# Adjustment of biaxial strain in the plane normal to [001] to reach a prescribed shortest interatomic distance for BeSe (zinc blende)

At which biaxial strain in the plane normal to [001] does the shortest interatomic distance of BeSe (zinc blende) come to 2.187 Å, within 0.002 Å? This is answered by LDA calculations carried out in the unnamed code. Results can be obtained at -3, -1.5, -0.5, 0, +1 and +2 % and at no intermediate or additional settings.

Starting at 0 %, the result is 2.200 Å. It is known that stretching a crystal usually moves its atoms apart. With the current value too high, -3 % was therefore chosen next, and 2.175 Å was obtained. From a straight line through the last two results, the target is expected at about -1.56 %. The run at -1.5 %, the nearest possible, gives 2.187 Å. This is within the tolerance, and the search ends.